Setting the Fermi velocity of CdSnSb2 (P3m1) through the strain along [0001] under uniaxial stress

Calculations with vdW-DF-C09 in SIESTA 5.4.2 are used to find at which strain along [0001] under uniaxial stress the Fermi velocity of CdSnSb2 (P3m1) comes to 3.44 ×10⁵ m/s, within 0.01 ×10⁵ m/s. Only the settings 0, +1, +2 and +3 % can be used.

A first calculation at 0 % yields 3.31 ×10⁵ m/s. The first run used a setting at one end of the range. Its result was too low. Only settings on one side remain, so the next run uses +1 %. It gives 3.37 ×10⁵ m/s. A straight line through the last two runs reaches the target at about +2.2 %. The nearest available setting is +2 %. It gives 3.44 ×10⁵ m/s. The result meets the target of 3.44 ×10⁵ m/s within the tolerance. The search ends after three runs.